## Required biaxial strain in the (0001) plane for a target volume per atom in SiO2 (P6_222)

For SiO2 (P6_222), which biaxial strain in the (0001) plane gives a volume per atom of 14.145 Å³ within 0.010 Å³? Calculations with PBEsol in VASP answer this. We can run at 0, +1, +2 and +3 % and at no other setting.

Start at +1 %. Result: 13.963 Å³. The value so far is too low. Since stretching a crystal usually gives it more volume, the next setting is +2 %. It gives 14.062 Å³. A straight line through the last two runs reaches the target at about +2.8 %. The nearest available setting is +3 %. It gives 14.152 Å³. The target was 14.145 Å³. This result is within the tolerance, so the search stops.